Finding the biaxial strain in the (0001) plane that gives Zr2NCl (P-6m2) a chosen Fermi velocity

Our question: at what biaxial strain in the (0001) plane does the Fermi velocity of Zr2NCl (P-6m2) reach 4.33 ×10⁵ m/s, within 0.03 ×10⁵ m/s? We answer it with MS2 calculations in VASP. Before these calculations, each structure was relaxed with PBE. Keep in mind that we cannot pick any setting we like. Runs exist for -1.2, 0, +1.2 and +2.4 % and nothing else.

Run one, at 0 %, gives 4.14 ×10⁵ m/s. We are too low, and one point says nothing about the slope. Next we run at +2.4 %, and get 3.72 ×10⁵ m/s. A linear estimate from the last two runs puts the target near −1.1 %. We take the closest setting we have, −1.2 %. The result is 4.34 ×10⁵ m/s. That is within the tolerance, so the search ends.